### Screening crystals of space group Cm by minimum direct gap

Among 11 crystals of space group Cm, I search for a minimum direct gap of 1.70 eV within 0.06 eV, using LDA in VASP 6.6.1 for one candidate after another. I used structures that had been relaxed beforehand with r2SCAN.

I already have the mean atomic mass for every candidate, as listed here.

<table>
<tr><th>candidate</th><th>mean atomic mass (u)</th></tr>
<tr><td>Ba4Y2ScInSe10</td><td>93</td></tr>
<tr><td>AlGa2InO6</td><td>38</td></tr>
<tr><td>HfSnS4</td><td>71</td></tr>
<tr><td>CuAg2C3S3N3</td><td>38</td></tr>
<tr><td>NaLiY2Te4</td><td>90</td></tr>
<tr><td>Al4As3P</td><td>45</td></tr>
<tr><td>NaLiY2Se4</td><td>65</td></tr>
<tr><td>Zn2PbTe2Se</td><td>112</td></tr>
<tr><td>NaLiY2S4</td><td>42</td></tr>
<tr><td>BaSrBi2O6</td><td>74</td></tr>
<tr><td>Y2SiGeO7</td><td>36</td></tr>
</table>

My choice was guided by earlier results for crystals of space group Cm. In these, a higher mean atomic mass mostly comes with a smaller minimum direct gap. I start with Zn2PbTe2Se, whose minimum direct gap comes out at 0.78 eV. Since the value is below the target, I choose Ba4Y2ScInSe10, whose mean atomic mass is lower at 93 u. Its result is 1.35 eV. The last two results, joined by a straight line, suggest a mean atomic mass of about 81 u. I take BaSrBi2O6 (74 u) as the nearest candidate left and get 1.05 eV. The result for BaSrBi2O6 moved away from the target, against the rule of thumb, so the mean atomic mass is not all that counts. I continue the search. Since the value is below the target, I choose NaLiY2Se4, whose mean atomic mass is lower at 65 u. Its result is 1.40 eV. That is too low, so I take a crystal with a lower mean atomic mass next: Al4As3P, with 45 u. It gives 1.66 eV. It matches the target of 1.70 eV, so the search ends with this crystal.